To find the share of In replaced by Al at which GaInAs2 (P3m1) has a mean nearest-neighbour distance of 2.5023 Å (within 0.0030 Å), I ran PBEsol calculations in the unnamed plane-wave code. The set of possible settings is fixed: 0, 33.3, 66.7 and 100 %.

The first run is at 66.7 % and gives 2.4632 Å. This falls short of the target. A second run at 100 % is needed to see which way to move, and it gives 2.4509 Å. That moved away from the target, so I switched to 0 %, on the opposite side, which gives 2.5017 Å. That is within the tolerance, so the search stops here.